# Finding the biaxial strain in the (001) plane at which HfSiO4 (I4_1/amd) reaches a set band gap

Calculations with PBEsol in Quantum ESPRESSO determine at which biaxial strain in the (001) plane the band gap of HfSiO4 (I4_1/amd) reaches 5.371 eV, to within 0.007 eV. Only the settings -1, -0.5, 0, +0.5 and +1 % can be computed.

Starting at -0.5 %, the value is 5.493 eV. One run cannot show the direction for a value above the target. A run at +0.5 % is added and gives 5.415 eV. A straight line through the last two runs reaches the target at about +1.06 %. The nearest available setting, +1 %, gives 5.373 eV. The value falls within the tolerance, and no further runs are needed.